**The mean nearest-neighbour distance of TiAu2 (I4/mmm) as a function of thickness of a film with (100) faces**

Calculations with MACE-MPA-0, performed in MACE 0.3.16, are used to determine the thickness of a film with (100) faces at which the mean nearest-neighbour distance of TiAu2 (I4/mmm) equals 2.664 Å to within 0.005 Å. Calculations are available only at the following settings: 3.4, 5.1, 6.8 and 8.5 Å.

Starting at 8.5 Å, one obtains 2.766 Å. The first run lay at the limit of the available settings, and its value is too high. Of the settings left, 6.8 Å is taken next. The result is 2.758 Å. The last step brought the value closer but fell short, so the setting is advanced to 3.4 Å. The result is 2.663 Å. This value satisfies the tolerance, and the search therefore ends.